# Searching crystals that contain magnesium for a given elastic constant C11

Which of 12 crystals that contain magnesium has an elastic constant C11 of 166 GPa, within 9 GPa? The elastic constant C11 was calculated for one candidate at a time with SevenNet-l3i5 in SevenNet 0.13.0.

Earlier calculations provide the mean nearest-neighbour distance for every candidate, as given in the following table.

| candidate | structure | mean nearest-neighbour distance (Å) |
|---|---|---|
| MgZn3Si4N8 | R-3m | 2.001 |
| MgCdGeSnO6 | R3 | 2.000 |
| Mg2GaNi3 | R-3m | 2.550 |
| MgZnAgGe | F-43m | 2.879 |
| Mg3ScGaO6 | R3m | 1.991 |
| MgHgS2 | P-4m2 | 2.505 |
| MgZn2CdTe4 | P3m1 | 2.734 |
| MgCd4O5 | P6_3mc | 2.156 |
| Mg3AlGaO6 | R3m | 1.957 |
| Mg2Zn3TeSe4 | R3m | 2.538 |
| Mg2Zn2CdO5 | R3m | 2.012 |
| MgHg2Te2Se | I-4m2 | 2.785 |

Within crystals that contain magnesium, the mean nearest-neighbour distance and the elastic constant C11 have mostly moved in opposite directions in earlier results, those with a larger mean nearest-neighbour distance having a lower elastic constant C11. The next candidate is chosen accordingly.

A first calculation on MgCdGeSnO6 yields 272 GPa. To lower the result, a candidate with a larger mean nearest-neighbour distance is needed. MgCd4O5, at 2.156 Å, gives 126 GPa. Linear estimate from the last two points: target at a mean nearest-neighbour distance of about 2.113 Å. Closest remaining candidate: Mg2Zn2CdO5, at 2.012 Å. Result: 172 GPa. This is the crystal that was looked for, and the search concludes after three runs.